**MgPb2Se3 (P-3m1): finding the biaxial strain in the (0001) plane that gives the wanted density**

At what biaxial strain in the (0001) plane does the density of MgPb2Se3 (P-3m1) reach 7.184 g/cm³, within 0.020 g/cm³? We answer this with PBEsol calculations in VASP. Pick from -2.4, -1.2, 0, +1.2 and +2.4 %. Those are the only settings we can run.

The first run, at 0 %, gives 7.269 g/cm³. The last value was too high. Since stretching a crystal usually lowers its density, the right move is toward +1.2 %. The result there is 7.184 g/cm³. That is within the tolerance, so the search stops here.